Which of 13 point defects in crystals that contain oxygen has a change in volume per atom of 1.60 %, within 0.20 %? We calculate the change in volume per atom one candidate at a time with PBEsol in the unnamed plane-wave code. Earlier calculations provide the distance to the site's neighbours for every candidate, as summarised below.

| candidate | crystal structure | defect | mean distance to neighbours (Å) |
|---|---|---|---|
| Sr3SiO | Imma | Sb-doped, cell of 40 atoms | 3.6050 |
| MgBi2O6 | P4_2/mnm | Hf-doped, cell of 36 atoms | 2.0829 |
| Sr2NbAlO6 | Fm-3m | Cl-doped, cell of 40 atoms | 2.2489 |
| Lu4S5O | C2 | 5% As | 2.7955 |
| V2Mn2O7 | C2/m | N-doped, cell of 33 atoms | 1.8175 |
| Th2SiGeO8 | I-4m2 | In-doped, cell of 48 atoms | 2.0080 |
| Zn3TeO6 | R3 | 8.33% Fe | 2.0639 |
| TiNiO3 | R-3 | V-doped, cell of 40 atoms | 1.9279 |
| ZnO | wurtzite | Cr-doped, cell of 48 atoms | 1.9215 |
| MgAl2O4 | Cmcm | 6.25% S | 2.2182 |
| SrCaIr3O8 | R3m | N-doped, cell of 26 atoms | 1.8469 |
| BaSrTa2O6 | P4/mmm | F-doped, cell of 40 atoms | 2.1300 |
| Ta2O5 | C2/c | Bi-doped, cell of 28 atoms | 2.0949 |

Since earlier results for point defects in crystals that contain oxygen show a larger distance to the site's neighbours mostly accompanying a larger change in volume per atom, the search among them relied on this tendency.

The first calculation, for N-doped SrCaIr3O8, yields 0.24 %. To raise the result, we choose a crystal with a larger distance to the site's neighbours, Bi-doped Ta2O5 at 2.0949 Å, which gives 1.57 %. The search thus ends with this crystal as the one that was sought.